# Searching crystals of two elements for a target band gap

Which of 11 crystals of two elements has a band gap of 9.15 eV, within 0.20 eV? To find out, we calculate the band gap with mTASK in VASP for one candidate after another. The structures used here are not relaxed with the same method. They were relaxed earlier with HSE06. The table below gives the mean atomic mass of every candidate, which is known beforehand.

```
candidate    structure  mean atomic mass (u)
MgS           wurtzite                  28.2
GeS2             I-42d                  45.6
GeTe               R3m                 100.1
BeTe       zinc blende                  68.3
ZnS           wurtzite                  48.7
SiO2          P6_3/mmc                  20.0
KO            P4_2/mnm                  27.5
LiO           P4_2/mnm                  11.5
CdTe          wurtzite                 120.0
HfO2          P4_2/nmc                  70.2
WO3             P6/mmm                  58.0
```

Among crystals of two elements, a higher mean atomic mass has mostly gone with a smaller band gap in earlier results. We use this to pick the next candidate. First we calculate ZnS, which gives 4.14 eV. The value lies below the target. The next candidate, SiO2, has a lower mean atomic mass of 20.0 u and yields 9.09 eV. This crystal meets the target of 9.15 eV, and the search stops after two runs.